### Search over biaxial strain in the (001) plane for a chosen minimum direct gap of Cs2NaInCl6 (Fm-3m)

The minimum direct gap of Cs2NaInCl6 (Fm-3m) depends on the biaxial strain in the (001) plane, and optB88-vdW runs in CP2K 2026.2 are used to find where it reaches 2.81 eV, within 0.01 eV. Only the settings -1.6, -0.8, 0, +0.8 and +1.6 % are supported for runs.

A first calculation at -1.6 % gives 2.89 eV. With the first run at an end of the range and its value too high, only one direction is left to explore. The workflow continues with -0.8 %: 2.88 eV. The result moved toward the target but fell short, so the next run is at 0 %, further on. It gives 2.87 eV.

The last step was in the right direction but short of the target. The run at +0.8 % yields 2.84 eV. The linear estimate from the last two runs is about +1.60 %. The run at +1.6 %, the closest available setting, gives 2.81 eV. With this result inside the tolerance, the workflow finishes after five runs.